The target is a minimum direct gap of 0.927 eV for In2O3 (R-3c), with a tolerance of 0.009 eV. The setting varied is the biaxial strain in the (0001) plane. Each run uses PBE+D3(BJ) in CP2K 2026.2. Before these calculations, all structures had been relaxed with PBE. Calculations could be carried out at -2, -1, 0, +1 and +2 % and at no other settings.

Run one is at +2 %, with a result of 0.859 eV. Since the first setting lies at one end of the range, a result that is too low leaves only one side open. The search moves to 0 %. This run gives 0.980 eV. A straight line through the last two runs reaches the target at about +0.9 %. The nearest available setting is +1 %. It gives 0.927 eV. The tolerance is met, and the search stops after three runs.

Each run mentioned so far appears in the table below. Rows follow the order in which the runs were made.

<table>
<tr><th>strain (%)</th><th>minimum direct gap (eV)</th></tr>
<tr><td>2</td><td>0.859</td></tr>
<tr><td>0</td><td>0.980</td></tr>
<tr><td>1</td><td>0.927</td></tr>
</table>